Among 13 crystals that contain oxygen, a crystal with a minimum direct gap of 3.99 eV, within 0.20 eV, was sought. Candidates were calculated one after another with HSE06@PBE in GPAW. Prior to these calculations, PBE+D3(BJ) had been used to relax the crystal structures. The search made use of the mean atomic mass, known for every candidate, as listed in the following table.

| candidate | mean atomic mass (u) |
|---|---|
| Nb2O5 (Pbam) | 37.97 |
| CaH2O2 (P-3m1) | 14.82 |
| Si3As2O9 (P6_3/m) | 27.01 |
| Zn2CdSn3O6 (P4mm) | 57.94 |
| AuSO3 (P2_1/m) | 55.41 |
| H2O (P4_2nm) | 6.00 |
| AlH3O3 (P2_1/c) | 11.14 |
| SnPb3O4 (Pm) | 100.54 |
| Li4I2O (I4/mmm) | 42.51 |
| CaCdH4O4 (P2/m) | 22.05 |
| MgCdSn2O4 (Pm) | 54.77 |
| SbOF (P2_1/c) | 52.25 |
| LiGaH4O4 (P2/m) | 14.47 |

For crystals that contain oxygen, a higher mean atomic mass had mostly coincided with a smaller minimum direct gap in earlier results, so candidates were selected with this in mind. Starting with AuSO3, the minimum direct gap was found to be 1.25 eV. The value fell short of the target, and CaCdH4O4, whose mean atomic mass of 22.05 u was lower, was calculated next. It gave 4.37 eV. A straight line through the last two results gave about 26.11 u for the mean atomic mass at the target. The candidate left closest to this was Si3As2O9, at 27.01 u, and it gave 6.55 eV. With Si3As2O9, the value moved further from the target, against expectation. This indicated that other factors besides the mean atomic mass played a part, and the search continued. To bring the value down, the search moved to a higher mean atomic mass: MgCdSn2O4, with 54.77 u, gave 1.95 eV. A linear estimate from the last two results put the target near a mean atomic mass of 42.46 u. The closest remaining candidate was Li4I2O (42.51 u), which gave 5.94 eV. The last two results, joined by a straight line, pointed to a mean atomic mass of about 48.50 u. The nearest remaining candidate, SbOF with 52.25 u, gave 4.01 eV. After six runs, SbOF was found to meet the target with 4.01 eV.